### Which of the crystals that contain copper has the wanted Fermi velocity

Which of these 14 crystals that contain copper reaches a Fermi velocity of 2.3 ×10⁵ m/s? A miss of up to 0.4 ×10⁵ m/s is allowed. We compute the Fermi velocity of one candidate after another, using PBEsol in VASP 6.6.1. We start from known values. Earlier calculations give the mean nearest-neighbour distance listed here for each candidate.

<table>
<tr><th>candidate</th><th>structure</th><th>mean nearest-neighbour distance (Å)</th></tr>
<tr><td>Co2NiCu</td><td>Cmmm</td><td>2.43</td></tr>
<tr><td>NiCu</td><td>NiAs type</td><td>2.47</td></tr>
<tr><td>CoCu</td><td>P3m1</td><td>2.43</td></tr>
<tr><td>NiCu2Pt</td><td>I4/mmm</td><td>2.57</td></tr>
<tr><td>InCu2Ag</td><td>F-43m</td><td>2.70</td></tr>
<tr><td>AlCu3</td><td>Cu3Au type</td><td>2.57</td></tr>
<tr><td>Cu2Au</td><td>I4/mmm</td><td>2.54</td></tr>
<tr><td>Al3Cu</td><td>P-6m2</td><td>2.64</td></tr>
<tr><td>AlNi2Cu</td><td>Pmm2</td><td>2.47</td></tr>
<tr><td>Co3Cu</td><td>I4/mmm</td><td>2.47</td></tr>
<tr><td>TiCu</td><td>Pmma</td><td>2.61</td></tr>
<tr><td>Nb2CuRu</td><td>P4mm</td><td>2.65</td></tr>
<tr><td>GaCuAu2</td><td>Heusler</td><td>2.70</td></tr>
<tr><td>InCu2Ag</td><td>P3m1</td><td>2.59</td></tr>
</table>

For crystals that contain copper, earlier results link mean nearest-neighbour distance and Fermi velocity. Where the mean nearest-neighbour distance is larger, the Fermi velocity is mostly higher too. That steers the search.

1. First up is InCu2Ag (P3m1), with a result of 9.3 ×10⁵ m/s.
2. This is above the target. Next comes Co2NiCu, whose mean nearest-neighbour distance is smaller: 2.43 Å. It gives 2.6 ×10⁵ m/s.

This crystal meets the target of 2.3 ×10⁵ m/s. The search is complete.